This section determines, by LDA calculations in SIESTA 5.4.2, the biaxial strain in the (001) plane for which the volume per atom of In4SbAs3 (Cm) is 29.533 Å³, within 0.050 Å³. Results may be obtained at -1, 0, +1 and +2 %, but not at intermediate or other settings.

At 0 %, the first run yields 29.261 Å³.
At this stage the result was too low. It is known that stretching a crystal usually gives it more volume. Accordingly, the search moved to +2 %, where the calculated value was 29.873 Å³.
The straight line through the two most recent points crosses the target at about +0.9 %. A run at +1 %, the nearest available setting, gives 29.566 Å³.
This satisfies the tolerance. In total the search comprised three runs.